### Finding the pressure that gives TiSi2O6 (C222) the wanted maximum zone-centre phonon frequency without LO shift

We look for the pressure at which TiSi2O6 (C222) has a maximum zone-centre phonon frequency without LO shift of 1210.6 cm⁻¹, within 3.0 cm⁻¹, and run PBEsol calculations in VASP to find it. We can run the calculations only at 0, 2, 4 and 6 GPa.

Our first run uses 0 GPa and returns 1148.8 cm⁻¹. We begin at the edge of the range and get a value that is too low. This leaves one direction open, so we continue with 4 GPa and obtain 1191.6 cm⁻¹. Fitting a straight line to the last two runs puts the target near 5.8 GPa. We take 6 GPa, the closest setting, which yields 1212.3 cm⁻¹. This meets the target of 1210.6 cm⁻¹ within the tolerance, which ends the search after three runs.